The question here is which of 12 crystals of three elements has a Debye temperature of 710.5 K to within 20.0 K. We calculate the Debye temperature candidate by candidate with PET-OMat-S, using UPET 0.3.1. Earlier calculations give the mean nearest-neighbour distance for every candidate, as summarised in the following table.

```
candidate	mean nearest-neighbour distance (Å)
Co5NiAg6 (P3m1)	2.61
CoWGe (P-62m)	2.41
In4Ni5Sn (Cm)	2.58
TiCrN2 (Imma)	2.08
WMoSi4 (P2_1/m)	2.61
Al6NiCu2 (P-3m1)	2.46
ZrVC2 (C2/m)	2.18
Co4SiGe7 (C2)	2.44
Ti2GaFe3 (P6_3/mmc)	2.51
Na7LiSe4 (P-43m)	2.90
Na2NiCl4 (Pbam)	2.52
GaAlN2 (R-3m)	2.07
```

In earlier results for crystals of three elements, candidates with a larger mean nearest-neighbour distance mostly had a lower Debye temperature, so we let the mean nearest-neighbour distance steer the search.

The first candidate is Co4SiGe7, with a Debye temperature of 387.1 K. The value lies below the target, so we move to GaAlN2, whose smaller mean nearest-neighbour distance of 2.07 Å should help. It gives 822.8 K. The last two results, joined by a straight line, suggest a mean nearest-neighbour distance of about 2.17 Å. Among the remaining crystals, ZrVC2 with 2.18 Å is closest. Its result is 710.5 K. We find 710.5 K for ZrVC2, which is within tolerance, so the search stops after three runs.